Here the aim is to adjust the strain along [1-100] under uniaxial stress until the transverse strain of InAgO2 (R-3m) comes within 0.070 % of 0.281 %. Each run is a calculation with LDA in SIESTA. The available settings are limited to -2.4, -1.2, +1.2 and +2.4 %, and the answer must be sought among these.

Our starting point is +1.2 %, which gives -0.317 %.

Our result is too low, and we use what is known to decide the next step. As a crystal that is stretched in one direction usually shrinks across it, the appropriate setting is -1.2 %. With it we obtain 0.330 %.

The result meets the target of 0.281 % within the tolerance, and no further runs are needed.